Calculations with LDA (VWN) in FLEUR were used to find the pressure giving Na (bcc) a density of states near the Fermi level of 0.36 states/eV per atom, within 0.01 states/eV per atom. Before these calculations, the structures had been relaxed with PBEsol. Runs were possible only at the following settings: 0, 2, 4 and 8 GPa.

The search began at 2 GPa, which gave 0.41 states/eV per atom. The value was too high. With only one run, the direction was unknown, so a second run followed at 4 GPa, giving 0.39 states/eV per atom. A linear estimate from the last two runs put the target at about 7.0 GPa. The run was made at 8 GPa, the nearest available, and gave 0.36 states/eV per atom. That met the target of 0.36 states/eV per atom within the tolerance, so the search stopped.